**Finding the biaxial strain in the (001) plane that gives Si3Sn (P-4m2) a chosen density**

The aim here is a density of 3.41 g/cm³ for Si3Sn (P-4m2), to within 0.01 g/cm³, by adjusting the biaxial strain in the (001) plane. Each trial is a calculation with PBE in GPAW. The calculations can only be carried out at a fixed set of settings, namely -3, -1.5, 0, +1.5 and +3 %.

The search opens at 0 %, with a result of 3.53 g/cm³.

It is known that stretching a crystal usually lowers its density. Because the result obtained so far is too high, the next run uses +3 %, and it yields 3.41 g/cm³. This result is within the tolerance, which brings the search to an end.